### Finding the share of Cl replaced by Br at which LiCl (rock salt) reaches a set mean nearest-neighbour distance

Sought is the share of Cl replaced by Br that brings the mean nearest-neighbour distance of LiCl (rock salt) to 2.56 Å, to within 0.01 Å, as calculated with PET-MAD-S 1.6 in UPET 0.3.1. At settings other than 0, 25, 50, 75 and 100 %, no runs are possible.

Starting at 100 %, the result is 2.73 Å. At the outermost setting the value was already too high. The remaining settings therefore all lie on one side, and 50 % comes next, giving 2.65 Å.

Further in the same direction, at 25 %, the result is 2.61 Å. Since the last step helped but fell short, 0 % comes next. It gives 2.56 Å. Since this lies within the tolerance of the target value, no further runs are needed.